Screening crystals of two elements by estimated Vickers hardness

Among 15 crystals of two elements, we seek one whose estimated Vickers hardness is 6.96 GPa, to within 0.90 GPa. Runs in VASP with r2SCAN+D3(BJ) give the estimated Vickers hardness candidate by candidate.

Earlier calculations supply the bulk moduli listed here for all candidates.

| candidate | structure | bulk modulus (GPa) |
|---|---|---|
| SiC | zinc blende | 231 |
| AlSb | wurtzite | 58 |
| InN | wurtzite | 143 |
| AlP | Pa-3 | 91 |
| BP | zinc blende | 174 |
| BAs | zinc blende | 144 |
| AlSb | Pa-3 | 57 |
| AlP | zinc blende | 93 |
| InSb | zinc blende | 46 |
| SnC | zinc blende | 144 |
| AlSb | zinc blende | 58 |
| GaAs | zinc blende | 76 |
| GaSb | zinc blende | 54 |
| GaN | wurtzite | 201 |
| InAs | zinc blende | 60 |

The choice follows a trend seen in earlier results for crystals of two elements. Those with a higher bulk modulus mostly have a higher estimated Vickers hardness. The candidate GaSb goes first and gives 4.88 GPa. The value is too low. Next comes GaAs, with a higher bulk modulus of 76 GPa, and it gives 7.16 GPa. This crystal is the one the search looks for, and the search ends after two runs.